The aim is to identify, among 9 crystals with the rock-salt structure, a crystal whose effective hole mass is 1.6 mₑ within 0.1 mₑ. Calculations with GLLB-SC in GPAW 26.7.0 are performed on one candidate at a time. The atomic positions and cell shapes were taken from earlier relaxations carried out with r2SCAN.

The band gaps of the candidates are known from previous calculations and are given below.

| candidate | band gap (eV) |
|---|---|
| MgS | 5.387 |
| LiI | 7.054 |
| SrSe | 4.450 |
| CsF | 10.490 |
| CaS | 4.721 |
| MgSe | 3.942 |
| KI | 7.312 |
| NaCl | 9.538 |
| CaSe | 4.126 |

Among crystals with the rock-salt structure, previous calculations indicate that a larger band gap generally accompanies a larger effective hole mass. The search is directed accordingly. The first calculation concerns LiI and yields an effective hole mass of 0.7 mₑ. The value lies below the target. The next candidate is therefore CsF, with a larger band gap of 10.490 eV, and its calculation yields 2.0 mₑ. According to a straight line through the two most recent results, the target corresponds to a band gap of about 9.433 eV. The candidate closest to this value is NaCl, with 9.538 eV, and it produces 1.6 mₑ. Accordingly, this is the crystal sought, and no further candidates need to be examined.